## Finding the strain along [111] under uniaxial stress at which CsHgBr3 (cubic perovskite) attains a chosen mean nearest-neighbour distance

The aim here is to find at which strain along [111] under uniaxial stress the mean nearest-neighbour distance of CsHgBr3 (cubic perovskite) comes to 3.0322 Å, within 0.0009 Å. I answer this with r2SCAN calculations in GPAW 26.7.0. Calculations can be carried out only at the following settings: -3, -2, -1 and 0 %.

The initial calculation at 0 % resulted in 3.0391 Å. The value obtained so far was too high. Since stretching a crystal usually moves its atoms apart, I chose -2 % as the next setting, which gave 3.0265 Å.

A linear estimate from the last two runs places the target near -1.1 %. I therefore ran at -1 %, the closest setting available, and obtained 3.0327 Å. With this value inside the tolerance, I stopped the search after three runs in total.